Using r2SCAN+D3(BJ) in the unnamed plane-wave code, we calculate the minimum direct gap of 11 crystals that contain aluminium one at a time until one reaches 1.85 eV, within 0.09 eV. The following table gives the formation energy of every candidate, as found in earlier calculations.

```json
[
  {"candidate": "Li3AlGa2Se3S3", "structure": "Cm", "formation energy (eV/atom)": -1.1080},
  {"candidate": "AlBPN", "structure": "P-6m2", "formation energy (eV/atom)": -0.5549},
  {"candidate": "Al7As6P", "structure": "R3", "formation energy (eV/atom)": -0.6215},
  {"candidate": "Al2Bi2Te3S3", "structure": "Pm", "formation energy (eV/atom)": -0.5112},
  {"candidate": "AlGa3InSb5", "structure": "R3m", "formation energy (eV/atom)": -0.1947},
  {"candidate": "LuYAl2O6", "structure": "Imm2", "formation energy (eV/atom)": -3.6499},
  {"candidate": "Al3GaIn4O12", "structure": "R3", "formation energy (eV/atom)": -2.4139},
  {"candidate": "Mg2Al2Se5", "structure": "P-3m1", "formation energy (eV/atom)": -1.2138},
  {"candidate": "Al8Se5S3", "structure": "P3m1", "formation energy (eV/atom)": -0.8968},
  {"candidate": "Zn2Al2Se5", "structure": "P-3m1", "formation energy (eV/atom)": -0.8027},
  {"candidate": "Al4Se3S3", "structure": "P2/m", "formation energy (eV/atom)": -1.0682}
]
```

Since earlier results for crystals that contain aluminium show that a higher formation energy mostly comes with a smaller minimum direct gap, we choose the next candidate with this in mind.

For the first candidate, Al4Se3S3, the calculation gives 1.20 eV. That is too low, so the next candidate should have a lower formation energy: Mg2Al2Se5, with -1.2138 eV/atom, which gives 1.89 eV. The search is thus finished after two runs, since this crystal is the one we set out to find.